## Finding the pressure that gives NiPdRh4S8 (F-43m) the wanted volume per atom

Here the target is a volume per atom of 16.624 Å³ for NiPdRh4S8 (F-43m), within 0.040 Å³, and the quantity we vary is the pressure. Calculations are done with PBE in Quantum ESPRESSO. Keep in mind that calculations are available only at 0, 1.5, 3 and 6 GPa, so the answer has to be one of these settings.

We start at 0 GPa and obtain 17.045 Å³. So far the result is too high. Recall that pressure lowers the volume per atom. Following that, we try 1.5 GPa next and obtain 16.837 Å³. The linear estimate through the last two runs is about 3.0 GPa. At 3 GPa, the nearest setting available, the result is 16.648 Å³. That is close enough to the target of 16.624 Å³, and the search ends after three runs.